This section identifies which of 10 films with (111) faces that contain cobalt has a density of states near the Fermi level of 1.7 states/eV per atom, within 0.1 states/eV per atom. The density of states near the Fermi level is calculated for one candidate at a time with PBEsol in the unnamed code. Values of mean nearest-neighbour distance for the candidates, obtained in earlier calculations, are collected in the table below.

| candidate | crystal structure | film | mean nearest-neighbour distance (Å) |
|---|---|---|---|
| CoPt3(111) | Cu3Au type | 8.8 Å | 2.6508 |
| CoNi6Cu(111) | – | 8 Å, Co at the surface | 2.4132 |
| Fe2Co3Pt15(111) | – | 11 Å, Fe at the surface | 2.6713 |
| Ti2Co3Pt3(111) | – | 8 Å, Pt at the surface | 2.4634 |
| Ti2Co3Pt15(111) | – | 11 Å, Ti at the surface | 2.6812 |
| TiCo3(111) | Cu3Au type | 8.2 Å | 2.4549 |
| Zn2Co3Pt15(111) | – | 11 Å, Zn at the surface | 2.6711 |
| TaCo3(111) | Cu3Au type | 6.2 Å | 2.4877 |
| Ti2Co3Rh3(111) | – | 8 Å, Rh at the surface | 2.4763 |
| CoSi2(111) | fluorite | 15.3 Å | 2.2875 |

Earlier results for films with (111) faces that contain cobalt show that those with a larger mean nearest-neighbour distance mostly have a higher density of states near the Fermi level. This trend guides the choice of candidates.

1. For the first candidate, CoNi6Cu(111), the calculation gives 1.4 states/eV per atom.
2. Since the result is too low, TaCo3(111) is chosen next for its larger mean nearest-neighbour distance (2.4877 Å). Its calculation yields 1.7 states/eV per atom.

This crystal thus meets the target of 1.7 states/eV per atom within the tolerance and ends the search after two runs.